**Search among crystals that contain lead for a given maximum zone-centre phonon frequency without LO shift**

Which of 14 crystals that contain lead has a maximum zone-centre phonon frequency without LO shift of 666.0 cm⁻¹, within 30.0 cm⁻¹? Runs with SevenNet-0 in SevenNet test one candidate at a time. The candidates and their bulk modulus, as known from earlier calculations, are as follows.

| candidate | bulk modulus (GPa) |
|---|---|
| Zr2SnPbO6 (R3m) | 102.18 |
| HgPbTeSe (R3m) | 29.82 |
| Sn2PbTe2Se (P3m1) | 39.39 |
| SnPb3Te3Se (P4/mmm) | 39.83 |
| HfTiPb2O6 (Fm-3m) | 169.13 |
| Ti3Pb2S2 (R-3m) | 69.51 |
| Ba6SnPbO2 (Fm-3m) | 42.21 |
| Ru3PbO8 (Cmmm) | 181.98 |
| K4AuPd3Pb4 (C222) | 28.68 |
| Sr2TiPbO6 (P4/mmm) | 130.24 |
| CdSi2PbO7 (C2) | 117.78 |
| Pb6TeSe5 (P3m1) | 27.38 |
| Ba2TiPbO6 (P4mm) | 98.55 |
| CaHf2PbO6 (P4/mmm) | 166.93 |

Among crystals that contain lead, a higher bulk modulus mostly goes with a higher maximum zone-centre phonon frequency without LO shift, according to earlier results. We use this to choose the next candidate.

The first candidate, Sn2PbTe2Se, gives 152.2 cm⁻¹.

Below the target. Next candidate: Sr2TiPbO6, with a higher bulk modulus of 130.24 GPa. Result: 722.8 cm⁻¹.

A straight line through the last two results puts the target at a bulk modulus of about 121.20 GPa. Closest among those left is CdSi2PbO7 (117.78 GPa), which gives 1011.9 cm⁻¹.

The result of CdSi2PbO7 contradicts the rule of thumb. It lies further from the target. The bulk modulus is not the only factor. The search goes on. Since the result was above the target, I moved to Ti3Pb2S2, with a lower bulk modulus of 69.51 GPa, and got 371.9 cm⁻¹.

A linear estimate places the target near a bulk modulus of 91.69 GPa. The next candidate is Ba2TiPbO6 (98.55 GPa), the closest of those remaining, with a result of 663.7 cm⁻¹.

It matches 666.0 cm⁻¹ within the tolerance. The search ends with this crystal.